Calculations with PBE, run in GPAW, were used to find the pressure that brings the lattice parameter a of Zn2CdHgS4 (P3m1) to 3.924 Å, allowing a deviation of 0.008 Å. Calculations for this entry are available only at 0, 2, 4, 6 and 8 GPa.

The first run, at 0 GPa, gives 4.011 Å.

So far the result is too high. It is known that pressure usually shortens the lattice parameters, so 2 GPa is the natural next step, and it gives 3.962 Å.

Taking a straight line through the previous two runs, the target falls at about 3.6 GPa, and the closest setting that can be used, 4 GPa, produces 3.919 Å.

This result lies within the tolerance, and the search ends.